I wanted to know at which biaxial strain in the (110) plane the volume per atom of Cu2ZnSnSe4 (I-42m) reaches 22.13 Å³, within 0.03 Å³. I answered this with calculations using PBEsol in GPAW 26.7.0. I can only run the calculation at the following settings: -2.4, -1.6, -0.8 and 0 %.

A first calculation at 0 % gives 22.73 Å³. The current value is too high. From physics, stretching a crystal usually gives it more volume. The next setting is therefore -1.6 %, and there the value is 22.33 Å³. A straight line through the last two runs reaches the target at about -2.40 %. The nearest setting available is -2.4 %, which gives 22.13 Å³. The result meets the target of 22.13 Å³ within the tolerance, so the search ends after three runs.